# Biaxial strain in the (11-20) plane required for a given band gap in TeO3 (R-3c)

The search determines the biaxial strain in the (11-20) plane at which the band gap of TeO3 (R-3c) reaches 4.61 eV to within 0.03 eV, using r2SCAN0+SOC calculations in the unnamed plane-wave code. Structures had previously been relaxed with r2SCAN. Results are available solely for -4.5, -3, -1.5 and 0 %.

At 0 % the result is 4.00 eV. With the first run at the end of the range already too low, the remaining candidates lie on one side. Of these, -1.5 % comes next and gives 4.25 eV.

A linear estimate places the target at about -3.7 %. The run at the nearest setting, -3 %, yields 4.46 eV. By a straight line through the two latest runs, the target lies at about -4.1 %, so -4.5 % is next, giving 4.60 eV. This meets the target within the tolerance and concludes the search.